## Finding a crystal with a given band gap among crystals that contain caesium

Using PBE+D3(BJ) in CP2K, we calculate the band gap of 12 crystals that contain caesium one at a time until we find one that reaches 5.27 eV within 0.20 eV.

The following table summarises the formation energy for all candidates, as obtained in earlier calculations.

```
candidate,formation energy (eV/atom)
CsK3 (P4/mmm),0.0101
Cs5RbCl6 (P-3m1),-2.1635
CsAgCl2 (P4/nmm),-1.3508
Cs6AsP (P-6m2),-0.2140
CsRbSr2Cl6 (Amm2),-2.4348
CsAsH2O4 (P2_1),-1.3234
Cs6Cu2SO (P-3m1),-0.3377
CsSrCl3 (Cmcm),-2.4422
Cs6IBrO2 (P4/mmm),-1.3597
CsIF2 (R-3m),-1.9766
CsKNa2 (P4/mmm),0.0374
Cs2Pb2I3Cl3 (P-4m2),-1.4406
```

Since earlier results for crystals that contain caesium mostly pair a higher formation energy with a smaller band gap, we can use the formation energy to steer the search among these candidates.

We start with Cs2Pb2I3Cl3, whose band gap comes out as 1.73 eV.

To raise the result, a candidate with a lower formation energy is selected: CsSrCl3 (−2.4422 eV/atom), giving 5.34 eV.

That falls within the tolerance, so the search ends here with this crystal after two runs.